### A target formation energy among crystals that contain aluminium

The goal is to find, among 13 crystals that contain aluminium, a crystal with a formation energy of −0.51 eV/atom. A deviation of 0.09 eV/atom is accepted. The formation energy of each candidate is computed separately with PBEsol in VASP 6.6.1. Earlier calculations give the volume per atom for every candidate. The following table lists them.

| candidate | structure | volume per atom (Å³) |
|---|---|---|
| LiAl2AgTe4 | I-4 | 29.633 |
| Al2NiAgRu | I4mm | 13.425 |
| GaAlN2 | I-42d | 10.914 |
| ScAl3Cu2O8 | R-3m | 9.968 |
| LiAlGe | half-Heusler | 17.608 |
| AlGa2Sb2As | Cm | 26.685 |
| ZnAlAu | half-Heusler | 17.921 |
| Li2AlGaO4 | Pc | 10.454 |
| YAlGaN3 | P1 | 12.722 |
| Ta4Al3Ru | Im-3m | 16.037 |
| LaAl2Ga5O12 | R3 | 10.146 |
| Al2SbP3 | P3m1 | 23.285 |
| Al3Ga4InSb8 | P1 | 29.542 |

For crystals that contain aluminium, earlier results link the volume per atom and the formation energy. Where the volume per atom is larger, the formation energy is mostly higher. This guides the selection. We start with LiAlGe. The calculation gives −0.30 eV/atom. This is too high. A crystal with a smaller volume per atom is next: Ta4Al3Ru, with 16.037 Å³. It gives 0.03 eV/atom. The result for Ta4Al3Ru moved away from the target, against the rule of thumb. So volume per atom is not all that counts. To come down, the search turns to a smaller volume per atom: YAlGaN3 (volume per atom 12.722 Å³) yields −1.23 eV/atom. The target is estimated at a volume per atom of about 14.616 Å³ by a straight line through the last two points, and Al2NiAgRu, with 13.425 Å³, is the closest remaining choice. It gives −0.43 eV/atom. This crystal meets the requirement. The search ends after four runs.